**Matching a set bulk modulus within a group of crystals of space group Pm that contain nitrogen**

Goal: a bulk modulus of 118 GPa ± 4 GPa among 12 crystals of space group Pm that contain nitrogen. Candidates are calculated one by one (PET-MAD-S 1.6, UPET 0.3.1).

Known formation energies of the candidates, from earlier calculations:

| candidate | formation energy (eV/atom) |
|---|---|
| Hf2TaCN2 | −1.4910 |
| Si2SnN4 | −0.6250 |
| Al2Ga2PN3 | −0.8206 |
| Hf3Si3N8 | −1.3690 |
| ZrHf6TiC2N6 | −1.7584 |
| Nb3Ga3N8 | −0.7617 |
| AlGa2AsN4 | −0.4316 |
| GaAl3N4 | −1.4051 |
| ZrHfCN | −1.5913 |
| ScAlIn2N4 | −0.8924 |
| GaAs2N3 | 0.2291 |
| ZrHf3SiCN2 | −1.1993 |

For crystals of space group Pm that contain nitrogen, earlier results link a higher formation energy mostly to a lower bulk modulus. The next candidate is picked accordingly.

Hf3Si3N8 comes first and yields 170 GPa. To come down, the search turns to a higher formation energy: Nb3Ga3N8 (formation energy −0.7617 eV/atom) yields 119 GPa. This matches 118 GPa within the tolerance, so this crystal is the one looked for.